# Search over strain along [001] under uniaxial stress for a target mean nearest-neighbour distance in FeCo3Ni3Pd (P-4m2)

The question here is at which strain along [001] under uniaxial stress the mean nearest-neighbour distance of FeCo3Ni3Pd (P-4m2) reaches 2.5149 Å, within 0.0007 Å. We answer it with calculations using EAM in LAMMPS. Results can be looked up for the settings -2.4, -1.2, 0, +1.2 and +2.4 %, but not for any intermediate setting.

The search begins with a run at -1.2 %. The result is 2.5086 Å.
We know that stretching a crystal usually moves its atoms apart. With the value too low, the next run uses 0 % and gives 2.5111 Å.
The step helped but did not reach the target, so we continue in the same direction to +1.2 %. The result is 2.5146 Å.
Since this is within the tolerance, the search is complete.